**Finding the right biaxial strain in the (001) plane for the density of ZnSe (zinc blende)**

The question was at which biaxial strain in the (001) plane the density of ZnSe (zinc blende) reaches 5.138 g/cm³, to within 0.004 g/cm³. I've tried to answer it with PBE calculations in Quantum ESPRESSO. The set-up only allows runs at -1, -0.5, 0, +0.5 and +1 %, so I can't check any intermediate values.

At +0.5 %, the starting point, the result was 5.071 g/cm³.

So far the value had come out too low. As stretching a crystal usually lowers its density, the sensible next step was 0 %, and that run gave 5.093 g/cm³.

Going by a straight line through the two most recent runs, the target should lie near −1.02 %. I used the nearest available setting, −1 %, which gave 5.138 g/cm³.

This meets the target of 5.138 g/cm³. The answer is therefore −1 %, with 5.138 g/cm³, found in three runs.

In case it's useful, here is the full set of runs, in the order they were done.

\begin{tabular}{lr}
\hline
strain (\%) & density (g/cm³) \\
\hline
0.5 & 5.071 \\
0 & 5.093 \\
-1 & 5.138 \\
\hline
\end{tabular}